Using r2SCAN in VASP 6.6.1, we searched for the biaxial strain in the (001) plane giving a volume per atom of 23.022 Å³ for MgZn3Se3S (Pm), to within 0.030 Å³. Only the settings -2, -1, 0, +1 and +2 % were accessible to the calculations.

The search began at 0 %, with a result of 22.716 Å³. So far the value had been too low. As stretching a crystal usually gives it more volume, the search continued at +1 %, where the result was 22.874 Å³.

Following a straight line through the previous two runs to about +1.9 %, we ran at the nearest setting, +2 %, and obtained 23.020 Å³. That result lay close enough to the target of 23.022 Å³, so no further runs were made.

All runs are collected in the following table in the order they were carried out.

| strain (%) | volume per atom (Å³) |
|---|---|
| 0 | 22.716 |
| 1 | 22.874 |
| 2 | 23.020 |